I want to find the strain along [0001] under uniaxial stress at which the volume per atom of SrTiSnPbO6 (R3m) reaches 13.104 Å³, within 0.010 Å³, using PBE calculations in VASP. I can only run the calculations at -1.5, -0.75, 0, +0.75 and +1.5 %.

First setting tried: 0 %. Result: 13.204 Å³. The current value is too high, and stretching a crystal usually gives it more volume. That points me to -1.5 %, which came out at 13.102 Å³. This is within tolerance, so the search ends after two runs. I estimate by interpolation that exactly 13.104 Å³ lies at about -1.471 %.